Reaching a set minimum direct gap in PbTe (rock salt) by changing the biaxial strain in the (001) plane

Target: a minimum direct gap of 1.52 eV for PbTe (rock salt), with a tolerance of 0.01 eV. We vary the biaxial strain in the (001) plane and calculate each case with PBE0@PBE in GPAW 26.7.0. The crystal structures were relaxed beforehand with PBEsol, a different method from the one used here. Any run has to use one of -1, -0.5, 0, +0.5 and +1 %. Settings in between are not available.

Run one, at 0 %: 1.59 eV.

Too high, and with a single point the direction is unclear. A second run at +1 % gives 1.63 eV.

That made it worse. Going the other way, to -1 %, gives 1.52 eV.

The result matches 1.52 eV within the tolerance, which ends the search after three runs.

Laid out in one table, in the order they were done, the runs look like this:

```
strain (%)  minimum direct gap (eV)
0                              1.59
1                              1.63
-1                             1.52
```